The transverse speed of sound of crystals of space group R3m that contain phosphorus: looking for a target value

Which of 14 crystals of space group R3m that contain phosphorus has a transverse speed of sound of 2.694 km/s, within 0.100 km/s? To find out, the transverse speed of sound was calculated for one candidate after another with r2SCAN in VASP. The mean atomic mass was already available for all the candidates and is listed below.

```
candidate,mean atomic mass (u)
K4CdAsP,54
ScCdPS,55
InBP2,47
GaAlP2,40
Al3GaAs3P,51
InBAsP,58
Al2AsP,40
GaBP2,36
GaInP2,62
AlCdPS,51
AlInSbP,74
AlBP2,25
GaInSbP,84
InBSbP,70
```

Among crystals of space group R3m that contain phosphorus, previous results show that the transverse speed of sound is mostly lower where the mean atomic mass is higher, so the choice was guided by the mean atomic mass. The first candidate is GaBP2, and its transverse speed of sound comes out as 4.761 km/s. The value is above the target, so the next candidate has a higher mean atomic mass. This is AlInSbP (74 u), which gives 2.721 km/s. This is within the tolerance, so this crystal is the one that was being looked for.